To find the pressure giving Mg5ZnO6 (Cmmm) a lattice parameter c of 4.23 Å (tolerance 0.01 Å), a series of SevenNet-0 calculations was carried out in SevenNet. Calculations are available only at 0, 4, 8 and 12 GPa.

Starting at 0 GPa, the result is 4.27 Å. At this stage the result is too high. It is known that pressure usually shortens the lattice parameters, so the search moved to 4 GPa, which gave 4.23 Å. That is close enough to the target of 4.23 Å, and the search stops after two runs.